The goal is a work function of 4.08 eV for MgAg3 (I4/mmm), give or take 0.01 eV. The question is what thickness of a film with (100) faces gets there. We use r2SCAN calculations in VASP 6.6.1 to find out. These calculations start from structures that were already relaxed with PBEsol. Runs were possible at a fixed set of settings only. These were 4.1, 6.1, 8.1 and 10.2 Å.

The first run is at 10.2 Å. It gives 3.95 eV. The search began at an extreme setting. The result came out too low. Only settings on one side can raise it, so 8.1 Å is next. The new value is 4.00 eV. The value moved toward the target but stopped short. The next run, at 4.1 Å, gives 4.08 eV. The target is reached, and the search ends after three runs.